# Finding the biaxial strain in the (010) plane that gives TaNbN2 (C2) a chosen volume per atom

Here is our question. At which biaxial strain in the (010) plane does the volume per atom of TaNbN2 (C2) reach 11.32 Å³, within 0.02 Å³? We answer it with PET-MAD-S 1.6 calculations in UPET 0.3.1. Only the following settings can be chosen for a run: -1, -0.5, 0, +0.5 and +1 %.

We begin at −0.5 %. The first run gives 11.39 Å³.

The current value is too high. Here the physics helps, since stretching a crystal usually gives it more volume. The next setting is therefore −1 %. It gives 11.31 Å³.

We have hit the target within the tolerance. The search is over.

If we interpolate between the runs, we can go one step further. Exactly 11.32 Å³ would be reached near −0.938 %.